## Density of Ba2YTaO6 (Fm-3m) as a function of strain along [110] under uniaxial stress

This section finds, by PET-OMat-S calculations in UPET, the strain along [110] under uniaxial stress at which the density of Ba2YTaO6 (Fm-3m) comes within 0.006 g/cm³ of 6.830 g/cm³. Calculations are available only at -2, -1, 0, +1 and +2 %.

The first run, at +2 %, gives 6.797 g/cm³. The result is too low. The next setting, +1 %, was taken on the side indicated by the fact that stretching a crystal usually lowers its density. It gave 6.830 g/cm³. This meets the target within the tolerance. No further runs were made.